Here's a search for the share of Cs replaced by Rb at which Cs2LiInCl6 (R-3m) has a formation energy of -1.7226 eV/atom (tolerance 0.0020 eV/atom). All runs are SevenNet-0, done in SevenNet. We can only run at 0, 25, 50, 75 and 100 %, which means the closest match among those is the best we can report.

The first setting tried is 25 %, which gives -1.7298 eV/atom.

That's too low, and from one run there's no telling which way to go, so the second run is at 50 %. It gives -1.7218 eV/atom.

That's within the tolerance, so the search is done.

Interpolated between the runs, the setting for exactly -1.7226 eV/atom is about 47.5 %.